Which of 11 crystals of space group P4_2/mnm has a mean nearest-neighbour distance of 2.0274 Å, within 0.0300 Å? We calculate the mean nearest-neighbour distance one candidate at a time with PET-OMAD-S in UPET. The mean atomic mass is already known for each candidate and is listed below.

```
candidate  mean atomic mass (u)
ZnSb2O6                   44.99
GeO2                      34.88
Ti2InNi2                  65.59
NbO2                      41.63
MgO                       20.15
TiO2                      26.62
MgSe                      51.64
MgTe                      75.95
MgS                       28.18
VO2                       27.65
BaO                       76.66
```

Since earlier results for crystals of space group P4_2/mnm mostly pair a higher mean atomic mass with a larger mean nearest-neighbour distance, we choose candidates accordingly. Starting with VO2, we obtain a mean nearest-neighbour distance of 1.8932 Å. The result is below the target. Next is GeO2, with a higher mean atomic mass of 34.88 u, giving 1.8835 Å. For GeO2, the value went the wrong way despite its mean atomic mass, which shows that other factors matter too. The search goes on. Since the value falls short, we try ZnSb2O6, whose mean atomic mass is higher at 44.99 u. It gives 2.0064 Å. This crystal fits the search, and no further candidates need to be checked.